For La2CuO4 (I4/mmm), the biaxial strain in the (001) plane giving a density of 6.951 g/cm³ (within 0.010 g/cm³) is determined by a series of SevenNet-0 runs in SevenNet. Calculations are available for 0, +1, +2 and +3 % only.

Starting at 0 %, a value of 7.024 g/cm³ is obtained. It is known that stretching a crystal usually lowers its density. As the current value is too high, +2 % is run next and gives 6.879 g/cm³.

The target is estimated at about +1.0 % by a straight line through the last two points. A run at +1 %, the nearest available setting, gives 6.949 g/cm³. This is within the tolerance, and the search is ended.

Each run described above is listed in the table, in order of execution.

```
strain (%),density (g/cm³)
0,7.024
2,6.879
1,6.949
```